### Search among crystals that contain lead for a given minimum direct gap

This search covers 10 crystals that contain lead, and the aim is a minimum direct gap of 1.11 eV within 0.06 eV. Candidates are calculated one by one with PBE in Quantum ESPRESSO 7.5. Relaxation of the crystal structures had been done beforehand with PBEsol. The table below lists the mean atomic mass, already known, for each candidate.

```
candidate   structure  mean atomic mass (u)
TaPb2BiO6        Amm2                  90.0
HfTiPb2O6       Fm-3m                  73.7
PbTe        rock salt                 167.4
Cd2PbS3            Cc                  88.0
TiSnPb2O6        Amm2                  67.7
Si2Ge3PbN8         C2                  42.4
MgPb3Se2S2         Cm                 108.5
ZrGa2PbO6         R32                  53.4
HfSnPb2O6        I4mm                  80.8
Pb2TeSe           R3m                 155.2
```

For crystals that contain lead, earlier results point to a link: a higher mean atomic mass usually comes with a smaller minimum direct gap. The search uses this as a guide.

1. A first calculation, for TiSnPb2O6, yields a minimum direct gap of 2.26 eV.
2. Since the result is above the target, the next candidate has a higher mean atomic mass. The choice is Pb2TeSe (155.2 u), which gives 1.13 eV.

Here the search stops, since this crystal meets the target within the tolerance.